For B3PN2 (Imm2), the strain along [100] under uniaxial stress was sought at which the band gap equalled 0.68 eV to within 0.02 eV. The runs used LDA in Quantum ESPRESSO. The workflow allowed runs at -1.6, -0.8, 0, +0.8 and +1.6 % and at no other settings.

The first run, at 0 %, gave 0.50 eV. The result was too low. With only one point, the direction was unknown, so −0.8 % was tried next, and it gave 0.38 eV. The previous step moved away from the target, so the search turned to +1.6 %, on the other side. This gave 0.69 eV. This value was accepted as within the tolerance, which ended the search. By interpolation, 0.68 eV exactly would lie at about +1.516 %.